Which of the crystals of space group P-6m2 that contain fluorine has the wanted minimum direct gap

Which of these 10 crystals of space group P-6m2 that contain fluorine reaches a minimum direct gap of 1.7 eV, to within 0.1 eV? Candidates were calculated one by one, PBE in VASP. The volume per atom of each candidate is known from earlier calculations:

| candidate | volume per atom (Å³) |
|---|---|
| HfGaN2F | 12.4 |
| KCaCO3F | 14.9 |
| HfInN2F | 14.3 |
| CsRbMg2F6 | 18.0 |
| KSrCO3F | 16.7 |
| Tl3BrF2 | 27.1 |
| HfAlN2F | 11.7 |
| KCdCO3F | 14.7 |
| Cs3Br2F | 42.4 |
| KMgCO3F | 12.9 |

The choice is guided by earlier results for crystals of space group P-6m2 that contain fluorine, where a larger volume per atom mostly came with a larger minimum direct gap.

1. HfInN2F first: 0.6 eV.
2. Below target, so the next candidate has a larger volume per atom: CsRbMg2F6 at 18.0 Å³. It gives 6.4 eV.
3. Linear estimate from the last two points: volume per atom about 15.0 Å³. Nearest candidate left: KCaCO3F at 14.9 Å³. Result: 4.4 eV.
4. That is above target. Next is KCdCO3F, with a smaller volume per atom of 14.7 Å³. Result: 1.7 eV.

That is close enough to 1.7 eV to be within the tolerance, so this crystal is the one sought.